Which biaxial strain in the (001) plane gives Si3Ge5 (P-43m) a strain normal to the plane of 0.533 %, within 0.080 %? This is determined with Tersoff in LAMMPS. No settings other than -1, -0.5, +0.5 and +1 % are available for runs.

The first run, at +0.5 %, gives -0.386 %. The value so far is too low. Since a crystal that is stretched in a plane usually gets thinner across it, the next run uses -1 %, which gives 0.781 %.

The last two runs, joined by a straight line, put the target at about -0.68 %. The run at -0.5 %, nearest available, gives 0.388 %. No setting meets the tolerance. The target of 0.533 % lies between the results for the neighbouring settings -1 % and -0.5 %, but neither is close enough. The closer is -0.5 %, with 0.388 %. A straight line between the two reaches the target at about -0.68 %.